At which strain along [0001] under uniaxial stress does the density of states near the Fermi level of VMnC2 (P-6m2) reach 0.43 states/eV per atom, within 0.01 states/eV per atom? Calculations with PBE in CP2K answer this. A separate relaxation with PBEsol gave the crystal structures used here. The available settings are -3, -2, -1 and 0 %. No others can be used.

At 0 %, the first run yields 0.35 states/eV per atom.

The search started from an extreme setting. That run gave a value that was too low. All remaining settings therefore lie on one side. The next choice was −1 %, which gave 0.38 states/eV per atom.

The last two runs suggest, on a straight line, about −2.7 %. So the next run is at −3 %, the nearest setting. It gives 0.47 states/eV per atom.

Drawing a straight line through the last two results gives about −2.1 %. The run at −2 %, the nearest setting, yields 0.43 states/eV per atom.

This is within the tolerance, and the search ends.